The task in this entry is to find the biaxial strain in the (001) plane at which the volume per atom of K2Zn6O7 (P4_2/mnm) comes to 13.56 Å³, with a tolerance of 0.02 Å³. I use MACE-MPA-0 in MACE 0.3.16. Only the settings -2.4, -1.6, -0.8 and 0 % are open to calculation.

The run at 0 % comes first and gives 13.79 Å³. The value so far is too high. Since stretching a crystal usually gives it more volume, I move to −0.8 %, which gives 13.67 Å³. On a straight line through the last two runs the target lies at about −1.53 %, so I go to −1.6 %, the nearest setting on offer. It gives 13.56 Å³. This is within the tolerance, so I stop here.